**LaY5O9 (Cm): finding the biaxial strain in the (001) plane that gives the wanted mean nearest-neighbour distance**

Runs with PBE in Quantum ESPRESSO are used to pin down the biaxial strain in the (001) plane at which the mean nearest-neighbour distance of LaY5O9 (Cm) equals 2.266 Å, to within 0.002 Å. We can run at -0.8, 0, +0.8 and +1.6 % and at no other settings.

First run at 0 %: 2.271 Å.

−0.8 % was chosen next because stretching a crystal usually moves its atoms apart and the last value was too high. It comes out at 2.263 Å. Closing this one unmatched. −0.8 % is the closest result (2.263 Å), but like its neighbour it sits outside the tolerance. Since 2.266 Å lies between the results for −0.8 % and 0 %, a straight-line estimate puts it at about −0.50 %.